This search looks for the pressure that brings the longitudinal speed of sound of ZnSe (wurtzite) to 4.54 km/s. A deviation of up to 0.01 km/s is accepted. All runs use PBEsol in VASP 6.6.1. Calculations could be carried out at 0, 1, 2, 3 and 4 GPa and at no other settings.

The starting point is 0 GPa. It gives 4.39 km/s. Since the first setting lies at one end of the range, a result that is too low leaves only one side open. The search moves to 2 GPa. This run gives 4.49 km/s. The last two runs suggest, on a straight line, a setting of about 3.0 GPa. The closest available choice is 3 GPa, which gives 4.54 km/s. The result falls within the tolerance. In total, the search took three runs.

The runs described above are summarised here in the order in which they were performed.

| pressure (GPa) | longitudinal speed of sound (km/s) |
|---|---|
| 0 | 4.39 |
| 2 | 4.49 |
| 3 | 4.54 |